## Finding the thickness of a film with (11-20) faces that gives Cd2SeS (P3m1) the band gap we want

Our goal here is a band gap of 1.53 eV for Cd2SeS (P3m1), within 0.04 eV. We vary the thickness of a film with (11-20) faces and calculate each setting with PBEsol in PySCF 2.15.1. Here the calculations cover 4.2, 6.3, 8.4 and 10.5 Å and no other settings.

At 6.3 Å, our first calculation gives 1.92 eV.

That is too high, and one run doesn't tell us which way to go, so we try 10.5 Å next, which gives 1.52 eV. This one lands close enough to 1.53 eV, inside the tolerance, and the search ends.